Finding the biaxial strain in the (110) plane at which CoCu2SnSe4 (I-42m) reaches a target density

This search varies the biaxial strain in the (110) plane for CoCu2SnSe4 (I-42m) until its density comes within 0.010 g/cm³ of 5.611 g/cm³. Each run uses PET-OMat-S in UPET. Runs are possible only at -1.2, 0, +1.2 and +2.4 %.

The first try uses +1.2 % and yields 5.480 g/cm³.

With the value too low, the search turns to -1.2 %, because stretching a crystal usually lowers its density. The run gives 5.614 g/cm³. That is within the tolerance. The search ends after two runs.